Calculations with SevenNet-l3i5 in SevenNet 0.13.0 were used to find at which biaxial strain in the (001) plane the mean nearest-neighbour distance of In5Ni6Pd (Imm2) came to 2.5793 Å, within 0.0005 Å. At no setting other than -1, 0, +1 and +2 % was a run possible.

The run at 0 % came first and gave 2.5731 Å. The result fell short of the target, but one run alone did not indicate the direction. A second run at -1 % gave 2.5796 Å. The target of 2.5793 Å was thereby met within the tolerance, and the search ended after two runs. Interpolated between the runs, 2.5793 Å itself would have been obtained at about -0.95 %.